### Which of the crystals of three elements has the wanted effective hole mass?

In this exercise we search among 16 crystals of three elements for one whose effective hole mass is 4.6 mₑ within 0.1 mₑ. Each candidate is calculated in turn with PW91 in FLEUR. Before these calculations, the structures were relaxed with PBEsol, a different method.

The band gap of every candidate is already known from earlier calculations, and the values are collected in the following table.

```
candidate     structure  band gap (eV)
YInN2             P-3m1           0.83
ScBN2             P-4m2           0.62
ZrSiO4             Cmmm           1.47
ZrSiC2           P6_3mc           0.70
ZrPtGe     half-Heusler           1.25
GaAlN2            P-4m2           2.86
ScInN2             R-3m           1.90
SrPbF4             R-3m           4.64
LaScO3             R-3c           4.10
TiSiC2           P6_3mc           1.00
MgAl2C2           P-3m1           1.76
Sc3In2N5         I4/mmm           0.32
Al2AsP            P-4m2           1.46
InAlSb2            P3m1           0.41
InBN2              P3m1           0.84
AlBiO3              R3c           2.95
```

To guide the choice, we use what earlier results for crystals of three elements show, namely that a larger band gap usually comes with a larger effective hole mass. First we calculate ZrSiO4 and obtain an effective hole mass of 1.7 mₑ. That falls short, so we pick a candidate with a larger band gap, namely SrPbF4 (4.64 eV), which yields 4.7 mₑ. With this result the search ends, since the crystal matches the target of 4.6 mₑ.